This page tracks a search: what biaxial strain in the (0001) plane brings the mean nearest-neighbour distance of PtTe (R-3m) to 2.628 Å, to within 0.001 Å? The calculations use LDA in SIESTA. The workflow accepts only -1, 0, +1 and +2 % as settings, so the answer has to come from this list.

We begin with 0 %, which gives 2.619 Å. With the value too low, we turn to +1 %, because stretching a crystal usually moves its atoms apart. This run gives 2.628 Å. That is within the tolerance, so no further runs are needed.